Calculations with PBEsol in VASP 6.6.1 were used to find the strain along [001] under uniaxial stress at which WMo3 (P2/m) has a density of 12.74 g/cm³, within 0.01 g/cm³. No runs can be made at settings other than -2.4, -1.2, 0, +1.2 and +2.4 %.

A first run was made at 0 % and gave 12.68 g/cm³. It is known that stretching a crystal usually lowers its density. With the current value too low, the search was therefore moved to -2.4 %, where 12.80 g/cm³ was found. A linear estimate from the last two runs puts the target at about -1.2 %, so the nearest setting available, -1.2 %, was used next. It gave 12.74 g/cm³. With this result the target of 12.74 g/cm³ is reached within the tolerance, and the search was ended after three runs.